Finding the pressure that gives ZrB2 (P6/mmm) a chosen mean nearest-neighbour distance

The question here is at which pressure the mean nearest-neighbour distance of ZrB2 (P6/mmm) reaches 2.054 Å, within 0.001 Å. We answer it with r2SCAN calculations in GPAW. The list of possible settings is short: 0, 2.5, 5, 7.5 and 10 GPa. Nothing outside that list can be run.

The first run is at 7.5 GPa, and it gives 2.048 Å. The value so far is too low. We know that pressure usually brings the atoms closer together, so the next setting should be on the side this points to. That is 2.5 GPa, and it gives 2.061 Å. A straight line through the two most recent points crosses the target at about 5.2 GPa. Running at the nearest setting, 5 GPa, gives 2.054 Å. That falls within the tolerance, so we are done.

Every run mentioned so far appears in the table below, earliest first.

```
pressure (GPa)  mean nearest-neighbour distance (Å)
7.5                                           2.048
2.5                                           2.061
5                                             2.054
```